Finding a crystal with a given elastic constant C12 among crystals of space group P3m1

The goal is an elastic constant C12 of 85.86 GPa, within 2.00 GPa, among 11 crystals of space group P3m1. Each candidate is calculated in turn, using PET-OMat-S+D3(BJ) in UPET.

For each candidate, the mean nearest-neighbour distance from earlier calculations is as follows.

| candidate | mean nearest-neighbour distance (Å) |
|---|---|
| MgZnSe2 | 2.4806 |
| InAlN2 | 1.9544 |
| Bi3Te2Se | 3.0322 |
| GaInP2 | 2.4100 |
| Ga4In2Sb3As3 | 2.5490 |
| Zn3TeS2 | 2.3744 |
| ZnCdO2 | 2.0345 |
| Al3Ga5Te2Se3S3 | 2.4557 |
| In8Te2Se3S3 | 2.6671 |
| In2TeSe | 2.7562 |
| Ga3InSe2S2 | 2.4603 |

Guiding the search is a trend seen earlier in crystals of space group P3m1, whose members with a larger mean nearest-neighbour distance mostly show a lower elastic constant C12.

We start with GaInP2, which gives 50.13 GPa.

Below target, so we choose a smaller mean nearest-neighbour distance. ZnCdO2 (2.0345 Å) gives 85.59 GPa.

Here the search ends, since this is the crystal that was looked for.